**Looking for the right minimum direct gap among crystals of space group Pm that contain nitrogen**

Which of 8 crystals of space group Pm that contain nitrogen has a minimum direct gap of 1.332 eV, within 0.100 eV? To find out, we calculate the minimum direct gap with PBEsol in FLEUR, one candidate at a time.

What we already know is the mean atomic mass of each crystal:

```
candidate  mean atomic mass (u)
Sc4AlInN6                    34
YSc4InN6                     39
GaAl3N4                      26
ScGa2InN4                    44
Y3Sc2InN6                    46
ScAl2GaN4                    28
ScAl2InN4                    34
YScGa2N4                     41
```

Earlier results for crystals of space group Pm that contain nitrogen offer a useful guide: those with a higher mean atomic mass mostly have a smaller minimum direct gap.

The first candidate is ScAl2GaN4, with a minimum direct gap of 3.332 eV.

The value lies above the target. A crystal with a higher mean atomic mass should help, so YScGa2N4 (41 u) is next, giving 1.935 eV.

The result is above the target, so we turn to a crystal with a higher mean atomic mass, namely ScGa2InN4 (44 u), which gives 1.331 eV.

This crystal fits the target of 1.332 eV, and the search ends here.